We calculate the effective hole mass of 16 crystals of three elements one by one with PBE in VASP 6.6.1 until one lands within 0.09 mₑ of 0.52 mₑ. Earlier calculations supply the band gap for every candidate. The table collects these values.

| candidate | structure | band gap (eV) |
|---|---|---|
| Sc2BiN3 | Immm | 0.5 |
| Bi2SeO2 | I4/mmm | 0.4 |
| MgZnSe2 | Pmc2_1 | 1.8 |
| ZrSnO4 | Pc | 2.8 |
| Mg3Al2S6 | Pnnm | 3.4 |
| RuAsP | Pmn2_1 | 0.5 |
| CaZnSe2 | P3m1 | 1.3 |
| ZrSO | P2_13 | 2.5 |
| Ca3Se2S | P3m1 | 2.0 |
| Ce3TiO8 | P4/mmm | 1.3 |
| ScTlS2 | R-3m | 0.8 |
| AlAsO3 | R3m | 3.8 |
| Zn5CdO6 | Cm | 0.4 |
| In3BiO6 | R3 | 1.7 |
| AlBiO3 | R3m | 2.5 |
| ScB3N4 | P-43m | 2.9 |

Within crystals of three elements, a larger band gap mostly means a larger effective hole mass, as earlier results show. This trend steers the selection.

The first candidate is In3BiO6, with an effective hole mass of 2.58 mₑ. Too high. The next choice is Bi2SeO2, with a smaller band gap of 0.4 eV, and it returns 0.49 mₑ. That value meets the target, which identifies this crystal and ends the search.